The question is which share of Al replaced by Sc brings the mean nearest-neighbour distance of MgZnAl4O8 (F-43m) to 1.9385 Å, within 0.0070 Å. Calculations with rigid-ion Morse in LAMMPS answer it. The available settings are 0, 25, 50, 75 and 100 %. No others can be run.

At 75 %, the first result is 1.9970 Å. The value is too high, and one run gives no direction. So the next run is at 50 %. It gives 1.9606 Å. The linear estimate from the last two runs is about 35 %. The closest setting on offer is 25 %. The result is 1.9394 Å. This is close enough to 1.9385 Å. The search is complete.